# Effect of biaxial strain in the (001) plane on the mean nearest-neighbour distance of Zr2HfNbO8 (Pmm2), with a target value in view

The aim is to find the biaxial strain in the (001) plane at which Zr2HfNbO8 (Pmm2) has a mean nearest-neighbour distance of 2.057 Å, to within 0.001 Å. I use MACE-MPA-0 in MACE 0.3.16. The settings I can compute are limited to -1, 0, +1 and +2 %.

The first run, at 0 %, gives 2.067 Å.

Result so far: too high. It is known that stretching a crystal usually moves its atoms apart, which points to -1 %. That run gives 2.057 Å. The value is close enough to 2.057 Å, so I end the search after two runs.